### Finding a crystal with a given volume per atom among crystals of space group P-3m1

Which of 12 crystals of space group P-3m1 has a volume per atom of 23.07 Å³, to within 0.50 Å³? Calculations with PBE in VASP 6.6.1, one candidate at a time, answer this.

For every candidate, the mean atomic mass is known in advance and is listed below.

```
candidate  mean atomic mass (u)
Mo                        95.95
Sc2Cu3                    56.11
Li2Sb3                    75.83
CdSe4                     85.66
B3F2                      14.09
LiAl3O                    20.78
Cs2Ge                    112.82
Mg5CdS6                   35.52
MgNiTe2                   84.55
Zr3S2                     67.56
Ru2C3                     47.63
TaSi5B2                   42.87
```

Previous results for crystals of space group P-3m1 point to a trend: a higher mean atomic mass mostly comes with a larger volume per atom. The search follows this trend.

1. The search begins with B3F2, giving 11.68 Å³.
2. This is below the target, so we move to a crystal with a higher mean atomic mass, namely Mg5CdS6 (35.52 u), which gives 18.36 Å³.
3. The linear estimate from the last two results is a mean atomic mass of about 50.63 u. The closest remaining candidate is Ru2C3, at 47.63 u, which gives 9.70 Å³.
4. Against the rule of thumb, Ru2C3 ends up further from the target. The mean atomic mass is therefore only part of the picture, and the search continues. Since the value is too low, a crystal with a higher mean atomic mass comes next. That is Li2Sb3, at 75.83 u, and it yields 23.38 Å³.

That makes this the crystal we were after, and the search is complete.